### Search over strain along [111] under uniaxial stress for a target band gap of Mg2Si (antifluorite)

I wanted to find the strain along [111] under uniaxial stress at which the band gap of Mg2Si (antifluorite) reaches 0.221 eV, within 0.006 eV, using optB88-vdW calculations in VASP 6.6.1. The available settings are limited to 0, +0.8, +1.6 and +2.4 %, and I have no runs at any other value.

I started at +1.6 % and obtained 0.265 eV. With the value too high and only one run done, I chose +0.8 % as a probe. It gave 0.306 eV. A straight line through the last two runs reaches the target at about +2.46 %. The nearest available setting is +2.4 %, which gave 0.218 eV. The result lies within the tolerance of the target, so no further runs are needed.